### Screening crystals of four elements by effective electron mass

The aim is to find, among 11 crystals of four elements, one with an effective electron mass of 0.33 mₑ, give or take 0.02 mₑ. Candidates are calculated one by one with PBEsol in VASP. The table below shows each candidate's band gap, as found in earlier calculations.

| candidate | structure | band gap (eV) |
|---|---|---|
| Al2Ga3InN6 | P1 | 2.03 |
| La3Al3N2O6 | Cm | 2.40 |
| AlGaCu2O4 | P-31m | 1.47 |
| RbIn2AgBr8 | P-1 | 0.75 |
| Al2In6AsP7 | P3m1 | 0.94 |
| ZrHfPb2O6 | P4mm | 2.15 |
| AlGaInN3 | Cmc2_1 | 1.39 |
| RbHf2AlO6 | P4/mmm | 2.35 |
| InB4Sb4P | I-4 | 0.68 |
| Y3ScPt4Sb4 | P-43m | 0.50 |
| BaCaHf2O6 | Imm2 | 4.05 |

The choice is guided by a trend seen earlier for crystals of four elements: those with a larger band gap tend to have a larger effective electron mass.

We start with RbIn2AgBr8. Its effective electron mass comes out at 0.36 mₑ.

Above target. Next is InB4Sb4P, chosen for its smaller band gap (0.68 eV), and it gives 0.35 mₑ.

This crystal meets the target, so the search is done.